At which pressure does the lattice parameter b of ZrTaGe2 (Pmm2) reach 4.286 Å, within 0.004 Å? To answer this, calculations with PBEsol in VASP 6.6.1 are run at several settings. Runs can be made at 0, 2.5, 5 and 10 GPa, but not at values in between or beyond these.

We begin at 5 GPa, where the calculation yields 4.294 Å. The result up to this point is too high. It is known that pressure usually shortens the lattice parameters, so the setting has to be shifted accordingly, and with 10 GPa the calculation gives 4.275 Å. Between the neighbouring settings 5 GPa and 10 GPa the result passes the target of 4.286 Å, but neither of them lands within the tolerance. The search therefore stops here, with 5 GPa as the closest setting at 4.294 Å. Drawing a straight line between the two results, one would expect to hit the target at about 7.1 GPa.